The task: find among 9 crystals of space group P4/mmm that contain tin one whose shear modulus is 24.27 GPa, within 3.00 GPa. I worked through the candidates one at a time with PBEsol in VASP. Earlier calculations already give the formation energy of each candidate, and I have collected them in the table below.

```
candidate     formation energy (eV/atom)
Ti2SnBrN3                          -0.77
Co2AuSn                             0.08
CoAuSn4                            -0.13
SnPbSe2                            -0.49
Sr2TiSnO6                          -2.79
Rb2Sn2O5                           -1.55
Sn2Pb2TeSe2S                       -0.42
KYSn2O6                            -2.15
GeSnTe2                            -0.16
```

In earlier results for crystals of space group P4/mmm that contain tin, a higher formation energy is mostly paired with a lower shear modulus. I used that pattern to decide which candidate to try.

1. I started with KYSn2O6, which gives 88.88 GPa.
2. That is too high, so next comes a crystal with a higher formation energy: CoAuSn4, with -0.13 eV/atom. It gives 24.85 GPa.

With this, the search is over: this crystal is the one I was after.